# Screening crystals of three elements for a target minimum direct gap

The task is to find which of 12 crystals of three elements has a minimum direct gap of 3.0 eV, within 0.2 eV. We shall calculate the minimum direct gap with WC in Elk 10.4.9, taking one candidate after another. A separate method, PBE, was used to relax the crystal structures before these calculations were run. We can make use of the mean atomic mass, which is known for every candidate and given in this table.

```
candidate         structure  mean atomic mass (u)
Pb2SeS                 R-3m                 131.4
GeSnTe2                 R3m                 111.6
Ga2AsP                 P3m1                  61.3
SiGeO4                 Cmmm                  27.5
YAlO3      cubic perovskite                  32.8
Zn2SeS                P-4m2                  60.4
ZnCdTe2                P3m1                 108.2
Cs2SnBr6              Fm-3m                  96.0
MgZn3S4                Pmm2                  43.6
KCdF3      cubic perovskite                  41.7
K2NaCl3               P-3m1                  34.6
ScAlN2                 P3m1                  25.0
```

Earlier results for crystals of three elements show that those with a higher mean atomic mass mostly have a smaller minimum direct gap. We use this to guide our choice.

Our first calculation is for Zn2SeS, and it gives 1.3 eV.

That falls short of the target, so we choose a candidate with a lower mean atomic mass, namely ScAlN2 at 25.0 u. The calculation gives 3.1 eV.

This is within the tolerance, so this crystal is the one we were looking for.